### Finding a crystal with a set effective hole mass among crystals that contain mercury

Out of 12 crystals that contain mercury, we want the one with an effective hole mass of 0.441 mₑ within 0.050 mₑ. The effective hole mass comes from PBE calculations in Quantum ESPRESSO 7.5, done candidate by candidate. Earlier calculations give the band gap for each candidate, as listed below.

| candidate | structure | band gap (eV) |
|---|---|---|
| Sr2HgP2 | Ibam | 0.5 |
| Mg2Hg3SeS4 | R3m | 0.3 |
| Zn4HgTeSe4 | Imm2 | 0.4 |
| Cs2HgPdI3Cl3 | Fmm2 | 1.3 |
| HgWTeO6 | P-42_1m | 2.3 |
| CuAuHgI4 | P222 | 0.4 |
| BeCd2HgSe4 | Pm | 0.4 |
| ZnCd4HgS6 | Cm | 0.8 |
| Zn7HgS8 | P3m1 | 1.5 |
| Cd2HgS3 | P3m1 | 0.3 |
| Cd5HgSe3S3 | Pm | 0.4 |
| Zn4HgS5 | R3m | 0.9 |

For crystals that contain mercury, earlier results show an effective hole mass that is mostly larger where the band gap is larger. We let this guide which candidate to try.

We start with Zn4HgTeSe4, which gives 0.119 mₑ. Too low. The next candidate is ZnCd4HgS6, with a larger band gap of 0.8 eV, and it gives 0.249 mₑ. The linear estimate says a band gap of about 1.4 eV. We pick Cs2HgPdI3Cl3, whose band gap of 1.3 eV is the closest available, and obtain 1.405 mₑ. Drawing a straight line through the last two points, we expect the target near a band gap of 0.9 eV. So we take Zn4HgS5 (0.9 eV) and get 0.464 mₑ. That is close enough to 0.441 mₑ, and this crystal is the one we were after.